**The maximum zone-centre phonon frequency without LO shift as a selection criterion for crystals of space group Pmm2**

Out of 11 crystals of space group Pmm2 we seek one whose maximum zone-centre phonon frequency without LO shift is 150 cm⁻¹ to within 20 cm⁻¹, computing the maximum zone-centre phonon frequency without LO shift for one candidate at a time with PET-MAD-S 1.6 in UPET 0.3.1.

Earlier calculations give the volume per atom for every candidate, as the following table shows.

```
candidate    volume per atom (Å³)
AlIn3SbAs3                  28.56
AlBSbN                      14.62
Cs2Pb2I3Br3                 46.54
AlGaSbAs                    25.92
ZrTiSiGe                    17.12
SiC                         10.56
AlGaSbN                     18.25
Al4Sb2AsP                   25.41
Cd4SeS3                     26.18
NbWSiC                      13.61
TiWC2                       10.54
```

Earlier results for crystals of space group Pmm2 show that those with a larger volume per atom mostly have a lower maximum zone-centre phonon frequency without LO shift. This guides the choice of the next candidate. ZrTiSiGe is calculated first, and its maximum zone-centre phonon frequency without LO shift is 365 cm⁻¹. Since the value is too high, the next crystal should have a larger volume per atom. The choice is AlGaSbAs, at 25.92 Å³, and it yields 346 cm⁻¹. The result lies above the target, which points to a larger volume per atom. The next candidate is AlIn3SbAs3, with 28.56 Å³, and it gives 322 cm⁻¹. Because the last result exceeds the target, Cs2Pb2I3Br3 is taken next for its larger volume per atom of 46.54 Å³. Its result is 148 cm⁻¹. This value satisfies the tolerance, and the search among the crystals stops with this one.